**A search of crystals with the zinc-blende structure for a target density**

Our question is which of 13 crystals with the zinc-blende structure has a density equal to 3.583 g/cm³, within a tolerance of 0.400 g/cm³. We answer it by calculating one candidate at a time, with LDA in GPAW 26.7.0.

For every candidate the mean atomic mass is already known, as listed in the following table.

| candidate | mean atomic mass (u) |
|---|---|
| BAs | 42.87 |
| GePb | 139.91 |
| WC | 97.93 |
| AlN | 20.49 |
| NbN | 53.46 |
| HS | 16.53 |
| CoN | 36.47 |
| TaN | 97.48 |
| CuCl | 49.50 |
| MgTe | 75.95 |
| VN | 32.47 |
| GaP | 50.35 |
| HgTe | 164.09 |

Earlier results for crystals with the zinc-blende structure show that those with a higher mean atomic mass mostly have a higher density. We use this trend to guide our choice. For the first run we choose VN, and obtain 5.256 g/cm³. This is too high, so we next choose a crystal with a lower mean atomic mass: HS, whose mean atomic mass is 16.53 u. It gives 2.740 g/cm³. Assuming a straight line through the two most recent points, the target should correspond to a mean atomic mass of about 21.87 u. We therefore calculate AlN, whose mean atomic mass of 20.49 u is closest, and obtain 3.306 g/cm³. Its value matches the target of 3.583 g/cm³ within the tolerance, so this crystal is the one we sought.